Elastic constant C33 across crystals of space group R3: search for a target value

Candidates come from a set of 15 crystals of space group R3, and rigid-ion Morse calculations in LAMMPS 22 Jul 2025 give the elastic constant C33 of each in turn until one reaches 353 GPa, within 6 GPa.

Earlier calculations give the mean nearest-neighbour distance of each candidate, as listed below.

```
candidate,mean nearest-neighbour distance (Å)
CaZnSn2O6,2.05
Ti2MnZnO6,1.94
MgTi2NiO6,1.93
Ti2ZnNiO6,1.92
CaSc2ZrO6,2.10
ScAl3O6,1.85
Mg4SiGeSn2O12,1.92
BaTiFe2O6,1.99
MgTiZnSnO6,1.97
Mg2ZrSiO6,1.91
SrSc2TiO6,2.04
BaFe2SnO6,2.04
ZrTiMn2O6,2.00
SrTiFe2O6,1.97
Mg3ZnSi2Sn2O12,1.90
```

The search draws on earlier results for crystals of space group R3, which show that a larger mean nearest-neighbour distance mostly comes with a lower elastic constant C33.

1. The search begins with CaSc2ZrO6. Its elastic constant C33 comes out at 238 GPa.
2. This is too low, so the next candidate has a smaller mean nearest-neighbour distance: MgTiZnSnO6, at 1.97 Å. It gives 239 GPa.
3. To bring the result up toward the target, we choose a smaller mean nearest-neighbour distance: Mg3ZnSi2Sn2O12 with 1.90 Å, giving 247 GPa.
4. Since the value is too low, the next choice is ScAl3O6, with a smaller mean nearest-neighbour distance of 1.85 Å. The calculation returns 414 GPa.

After four runs, the search stops without a crystal that meets the target of 353 GPa. The trend in the results and the guiding rule point to mean nearest-neighbour distance between 1.85 Å and 1.90 Å. No remaining candidate lies in that interval. ScAl3O6 comes closest, with 414 GPa.